The task is to find, among 10 crystals of space group Cm, a crystal with a minimum direct gap of 1.383 eV. The tolerance is 0.090 eV. The calculations use PBEsol in Quantum ESPRESSO 7.5, one candidate at a time. Before the search, the mean atomic mass is known for all candidates. Here are the values.

```
candidate    mean atomic mass (u)
GaInB2N4                     32.8
MgZn3Hg2Se6                  91.3
Cd4TeSe2S                    95.9
Al3Ga2In3P8                  50.8
Y3Al5N8                      32.1
Ga4InSb2P3                   73.0
Ga3In3Sb2P4                  76.8
Al4Ga3InN8                   34.0
Al7BN8                       19.5
Ta2NbAsO10                   49.3
```

Earlier results for crystals of space group Cm show a pattern. Those with a higher mean atomic mass mostly have a smaller minimum direct gap. This guides our choice among them.

1. We start with Cd4TeSe2S. The calculation gives 0.343 eV.
2. The value lies below the target. So the next candidate should have a lower mean atomic mass. We take Ga4InSb2P3, whose mean atomic mass is 73.0 u. The result is 0.310 eV.
3. With Ga4InSb2P3, the value moved the wrong way. The rule of thumb does not hold here. The mean atomic mass alone does not decide the result. We continue. Since the result is too low, the next candidate has a lower mean atomic mass. It is Al3Ga2In3P8, whose mean atomic mass is 50.8 u. The calculation gives 1.370 eV.

This value is close enough to 1.383 eV. The search is complete after three runs.